Wanted is the biaxial strain in the (0001) plane at which the in-plane stress of PdS (NiAs type) comes to 1.621 GPa, give or take 0.300 GPa. The answer comes from calculations with r2SCAN in VASP. Results can be obtained at -2, -1, +1 and +2 % only.

The first run is at -1 % and gives -1.571 GPa. So far the value is too low. It is known that more stretching needs more tensile stress. This points to +2 % as the next setting. The result is 3.234 GPa. A linear estimate from the last two runs puts the target at about +1.0 %. The closest setting on offer is +1 %. It gives 1.606 GPa. The result is close enough to the target. No further runs are needed.

Each run above appears in the table below. The rows follow the order of the runs.

```
strain (%)  in-plane stress (GPa)
-1                         -1.571
2                           3.234
1                           1.606
```